Strain along a shortest lattice vector under uniaxial stress required for a target electron affinity in As2Te3 (single layer)

Calculations with PBEsol in the unnamed plane-wave code determine the strain along a shortest lattice vector under uniaxial stress at which As2Te3 (single layer) has an electron affinity of 4.196 eV, to within 0.010 eV. The available settings are limited to -1.5, -0.75, 0, +0.75 and +1.5 %.

Starting at 0 %, the calculation gives 4.142 eV. Below target, direction not yet known. A second run at -0.75 % yields 4.054 eV. By a linear estimate the target lies at about +0.46 %. The next run is at the nearest available setting, +0.75 %: 4.193 eV. This meets the target of 4.196 eV within tolerance, so no further runs are needed.